The aim is to find the pressure at which the volume per atom of Ti2O (CdI2 type) reaches 12.24 Å³, within 0.02 Å³. This is determined by calculations with LAK in VASP. Calculations are available only at the following settings: 0, 2, 4 and 6 GPa.

A first calculation at 2 GPa gives 12.41 Å³. It is known that pressure lowers the volume per atom. As the value was too high, the search moved to 6 GPa, and the result was 12.16 Å³.

A straight line through the last two runs reaches the target at about 4.7 GPa. The nearest available setting is 4 GPa, which gives 12.28 Å³. The search ends without a match. The settings 4 GPa and 6 GPa are adjacent, and their results bracket the target of 12.24 Å³, yet both fall outside the tolerance. The closest result, 12.28 Å³, belongs to 4 GPa. A straight line between the two results meets the target at approximately 4.7 GPa.